One of 8 crystals that contain gallium is to be found whose band gap is 3.449 eV, to within 0.100 eV. revPBE calculations in ABINIT 10.8.3 treat one candidate at a time. The geometries come from a prior relaxation with PBE.

Already known for every candidate is its mean atomic mass:

| candidate | mean atomic mass (u) |
|---|---|
| GaInAsN (P3m1) | 68.4 |
| Ga2In2SbAs2P (C2) | 84.0 |
| GaAs (zinc blende) | 72.3 |
| GaAlP2 (Ima2) | 39.7 |
| NbGaCo2 (P4/mmm) | 70.1 |
| ScGa2InO6 (R3) | 39.5 |
| Ga2In2Sb3P (C2) | 95.7 |
| GaAl3N4 (Pm) | 25.8 |

For crystals that contain gallium, a higher mean atomic mass has mostly gone with a smaller band gap in earlier results, and the choice follows this.

1. NbGaCo2 is calculated first and gives 0.000 eV.
2. Since the value is too low, the next candidate has a lower mean atomic mass: ScGa2InO6, with 39.5 u. Result: 2.695 eV.
3. By a straight line through the last two points, the target lies near a mean atomic mass of 30.9 u. GaAl3N4, with 25.8 u, comes closest and gives 3.470 eV.

This is the crystal sought, and the search stops here after three runs.